I look for the biaxial strain in the (11-20) plane at which the minimum optical phonon frequency of NbN (WC type) comes to 441 cm⁻¹, within 1 cm⁻¹, using SevenNet-l3i5 in SevenNet. I can give results for -0.75, 0, +0.75 and +1.5 % only, since these are the settings at which runs are possible.

Starting at 0 %, I get 434 cm⁻¹. Too low so far. Since a single run does not fix the direction, I run at +0.75 % as well and get 427 cm⁻¹. A linear estimate gives about −0.75 %. The nearest setting to that is −0.75 %, where the result is 441 cm⁻¹. It meets the target of 441 cm⁻¹ within the tolerance, so I made no further runs.